# Progress report: thickness of a film with (110) faces and the mean nearest-neighbour distance of Al2Ga2PN3 (Fmm2)

For Al2Ga2PN3 (Fmm2), I want to know at which thickness of a film with (110) faces the mean nearest-neighbour distance equals 1.925 Å to within 0.005 Å. I run SevenNet 0.13.0 with SevenNet-l3i5 at a series of settings to find out. For this question I am limited to the settings 4.8, 7.2, 9.5 and 11.9 Å, and I cannot place runs between them.

My first calculation was at 11.9 Å. The result is 1.934 Å. Since the first value, taken at one end of the available settings, was too high, the remaining candidates all lie on a single side. Next comes 9.5 Å, and it gives 1.922 Å. This result lies within the tolerance, and I ended the search at this point.